Which of 10 crystals that contain boron has a shear modulus of 117.1 GPa, within 4.0 GPa? The shear modulus is calculated with GFN1-xTB in tblite 0.8.0, one candidate at a time. Previous calculations provide the volume per atom of each candidate. They are listed in the table below.

| candidate | volume per atom (Å³) |
|---|---|
| Ga5BAs6 (P3m1) | 22.16 |
| B8SbAsP6 (Amm2) | 12.61 |
| B3AsP2 (Imm2) | 12.33 |
| Al3GaInBP6 (Cm) | 20.64 |
| BN (P6_3/mmc) | 9.19 |
| AlB5As2P4 (P3m1) | 13.89 |
| B4SbAs2P (P-42m) | 13.60 |
| AlB5As3N3 (Cm) | 10.39 |
| B2AsP (P-4m2) | 12.53 |
| B2PN (P-4m2) | 8.87 |

To choose among the candidates, we use what earlier results for crystals that contain boron show: a larger volume per atom mostly comes with a lower shear modulus. We begin with AlB5As2P4. Its shear modulus comes out as 85.6 GPa. The result falls short, and the next choice is AlB5As3N3, whose volume per atom of 10.39 Å³ is smaller. It yields 118.4 GPa. That is within the tolerance of the target, and this crystal is the one we wanted.